Using VASP 6.6.1 and PBE, a series of runs was performed on MgZn2O3 (P-3m1) to locate the pressure at which its electronic permittivity equals 4.325 within 0.010. Only the following settings can be computed: 0, 3, 6, 9 and 12 GPa.

The value obtained at 0 GPa, the starting point, is 4.522. The value from the first run, taken at an end of the range, was too high. Since the search cannot go further in that direction, it proceeds to 6 GPa, where the value is 4.412. A straight line through the last two runs reaches the target at about 10.7 GPa. The nearest available setting, 12 GPa, gives 4.326. As this lies within the tolerance around the target value, 4.325, the search stops here after three runs.